Screening crystals that contain lithium by maximum zone-centre phonon frequency without LO shift

Question: which of 11 crystals that contain lithium reaches a maximum zone-centre phonon frequency without LO shift of 870.52 cm⁻¹, within 20.00 cm⁻¹? I answer it one calculation at a time, with SevenNet-0+D3(BJ) in SevenNet. Each candidate's volume per atom, taken from earlier calculations, is shown below.

| candidate | structure | volume per atom (Å³) |
|---|---|---|
| Li2V4O11 | C2/m | 11.32 |
| Li6PIO5 | F-43m | 11.39 |
| LiTa2AuO6 | R3 | 11.70 |
| KLiNb2O6 | R3 | 12.63 |
| LiNbO3 | R3c | 10.76 |
| SrLi3AlTe4 | P-43m | 30.27 |
| LiTi2BiO6 | P4/mmm | 11.54 |
| KLiS2 | P3m1 | 23.51 |
| NaLiBi2O6 | R32 | 12.98 |
| KLiTaNbS6 | R3 | 21.54 |
| LiNbSb2O6 | P4mm | 14.59 |

For crystals that contain lithium, I know from earlier results that the maximum zone-centre phonon frequency without LO shift is mostly lower when the volume per atom is larger. I pick candidates accordingly. I begin with LiTa2AuO6 and get a maximum zone-centre phonon frequency without LO shift of 897.51 cm⁻¹. The result is above the target, so the next pick has a larger volume per atom. That is NaLiBi2O6, with 12.98 Å³, and it gives 616.68 cm⁻¹. That is below the target. Next is KLiNb2O6, with a smaller volume per atom of 12.63 Å³. Result: 884.30 cm⁻¹. This is the crystal I was looking for.